# Matching a target electron affinity within a set of films that contain copper

Target: an electron affinity of 4.35 eV, within 0.08 eV, among 9 films that contain copper. Candidates are calculated one at a time with LDA in CP2K 2026.2. The crystal structures were relaxed beforehand with PBEsol.

The table below lists the band gap of every candidate, taken from earlier calculations.

| candidate | crystal structure | film | band gap (eV) |
|---|---|---|---|
| Cu2GeSe3(010) | Cc | 11.8 Å | 0.172 |
| ScAlCu2O4(010) | C2/m | 4.5 Å | 1.775 |
| CuH(11-20) | wurtzite | 5.7 Å | 0.767 |
| AlInCu2O4(10-10) | P-3m1 | 13.3 Å | 0.328 |
| Cu2O(111) | Pn-3m | 4.9 Å | 0.769 |
| GaInCu2O4(11-20) | P-3m1 | 6.3 Å | 0.458 |
| InCuSe2(110) | I-42d | 4.1 Å | 1.275 |
| Cu2BrCl(010) | Pmc2_1 | 19.8 Å | 0.697 |
| La2YCu3O6(110) | C2/m | 10.8 Å | 2.311 |

The choice relies on earlier results for films that contain copper: where the band gap is larger, the electron affinity is mostly smaller.

Candidate 1, AlInCu2O4(10-10): electron affinity 4.96 eV. Above target. CuH(11-20), whose band gap is larger at 0.767 eV, gives 3.87 eV. A straight line through the last two results puts the target at a band gap of about 0.574 eV. Nearest among those left: GaInCu2O4(11-20) (0.458 eV), giving 4.83 eV. Linear estimate: target at band gap ≈ 0.613 eV. The closest remaining candidate, Cu2BrCl(010) at 0.697 eV, gives 4.48 eV. No remaining candidate has a band gap between 0.697 eV and 0.767 eV, the range implied by the results so far and by the search rule. The search therefore ends without a match. Closest value: 4.48 eV, for Cu2BrCl(010).